**Finding the thickness of a film with (100) faces that gives Mg3ZnO4 (I4/mmm) a desired electron affinity**

Suppose we need the electron affinity of Mg3ZnO4 (I4/mmm) to be 2.59 eV, within 0.01 eV. Calculations with PBE in VASP tell us which thickness of a film with (100) faces achieves this. Calculations are available only at the following settings: 4.3, 6.4, 8.5 and 10.7 Å.

We begin at 4.3 Å and obtain 2.67 eV.

Starting at the limit of the range, the first run gave too high a value. The remaining settings all lie on one side of it. Of these, 8.5 Å comes next. Its run gives 2.52 eV.

The runs at 4.3 Å and 8.5 Å fall on either side of the target. A run at 6.4 Å, between the two, gives 2.59 eV.

Since this agrees with 2.59 eV within the tolerance, the search is complete after three runs.

For reference, all of the runs discussed so far are collected in the following table in the order in which they were made.

\begin{tabular}{lr}
\hline
thickness (Å) & electron affinity (eV) \\
\hline
4.3 & 2.67 \\
8.5 & 2.52 \\
6.4 & 2.59 \\
\hline
\end{tabular}